Adjusting the share of In replaced by Al to reach a target lattice parameter a in SrZrIn6 (P4/mmm)

We look for the share of In replaced by Al at which SrZrIn6 (P4/mmm) has a lattice parameter a of 4.611 Å. A result within 0.003 Å of this counts as a match. All runs use r2SCAN in VASP. Only the following settings are open to us for calculations: 0, 4.17, 8.33 and 16.67 %. Any answer must come from one of these.

Our first calculation is at 8.33 %, and the result is 4.603 Å. This is too low. From one run alone we cannot tell which way to move, so a second run is made at 0 %. It gives 4.635 Å. Since the target is between what we found at 0 % and at 8.33 %, we next run at 4.17 %, which sits between these settings. The result is 4.610 Å. We have reached 4.611 Å within the tolerance, and the search ends here.

For reference, here are all the runs from this example, listed in the order they were made.

\begin{tabular}{lr}
\hline
share replaced (\%) & a (Å) \\
\hline
8.33 & 4.603 \\
0 & 4.635 \\
4.17 & 4.610 \\
\hline
\end{tabular}